Goal: find the biaxial strain in the (110) plane at which the in-plane stress of InP (zinc blende) reaches 1.15 GPa, within 0.20 GPa. Calculations with vdW-DF-cx in VASP are used to answer this. We can run at -2, -1, +1 and +2 %, with nothing in between.

Starting point -1 % yields -1.26 GPa. Because more stretching needs more tensile stress, a value that is too low means stepping toward +1 %. Result: 1.23 GPa.

Done after two runs: +1 % gives 1.23 GPa, close enough to 1.15 GPa. For the record, interpolating between the runs puts exactly 1.15 GPa near +0.94 %.